Goal: a maximum zone-centre phonon frequency without LO shift of 250 cm⁻¹, within 10 cm⁻¹, among 9 crystals of space group R3m that contain selenium. Method: PBE+D3(BJ) in VASP 6.6.1, applied to one candidate after another. The candidates and their known mean atomic mass:

```
candidate	mean atomic mass (u)
Ga4TeSe2S	75
ScAsTe2Se	91
Sb2Te2Se	116
LiBSe2	44
WMoSe2S2	84
ScGaTeSe2	80
Al2SeS	41
InBi3Se3S3	107
Zn2TeSe	84
```

For crystals of space group R3m that contain selenium, mean atomic mass and maximum zone-centre phonon frequency without LO shift tend to move in opposite directions. A higher mean atomic mass mostly means a lower maximum zone-centre phonon frequency without LO shift. This trend steers the search.

First candidate: ScGaTeSe2, with a maximum zone-centre phonon frequency without LO shift of 268 cm⁻¹.

Above the target, so we move to a higher mean atomic mass. WMoSe2S2 (84 u) yields 439 cm⁻¹.

The result for WMoSe2S2 moved away from the target, against the rule of thumb. So the mean atomic mass is not all that counts. The search continues. We are above the target. We pick a crystal with a higher mean atomic mass. That is Sb2Te2Se, with 116 u, and it gives 179 cm⁻¹.

Drawing a straight line through the last two results gives about 107 u for the mean atomic mass. Of those left, InBi3Se3S3 (107 u) is nearest: 254 cm⁻¹.

With 254 cm⁻¹, InBi3Se3S3 reaches the target of 250 cm⁻¹. The search ends after four runs.